# Ge2Sb2Te5 (P-3m1): pressure required for a target shortest interatomic distance

Aim: find the pressure at which Ge2Sb2Te5 (P-3m1) has a shortest interatomic distance of 2.94 Å, within 0.01 Å. Calculations with r2SCAN in the unnamed plane-wave code. Only the following settings are open for runs: 0, 0.9, 2.1, 4.5, 15, 22.5 and 30 GPa.

The first calculation, at 0 GPa, yields 2.98 Å. Current value: too high. Since pressure usually brings the atoms closer together, the next setting is 4.5 GPa. Result: 2.91 Å. Straight-line estimate: 2.57 GPa. Next run at the nearest available setting, 2.1 GPa. Result 2.94 Å. The target was 2.94 Å, and this result is within tolerance. Done.